Biaxial strain in the (001) plane as a control on the in-plane stress of YZr2Al3Ni3 (Imm2)

At which biaxial strain in the (001) plane does the in-plane stress of YZr2Al3Ni3 (Imm2) come to -5.6 GPa, within 0.5 GPa? We answer this with PBE calculations in VASP. Runs are available at -2.4, -1.2, +1.2 and +2.4 % and at no other setting.

The search begins at +2.4 %, which gives 4.3 GPa.

It is known that more stretching needs more tensile stress. As the present result is too high, the search continues with +1.2 % and finds 2.3 GPa.

A straight line through the two latest points meets the target near -3.5 %. At -2.4 %, the closest available setting, we obtain -5.3 GPa.

That meets the target of -5.6 GPa within the tolerance, and the search stops after three runs.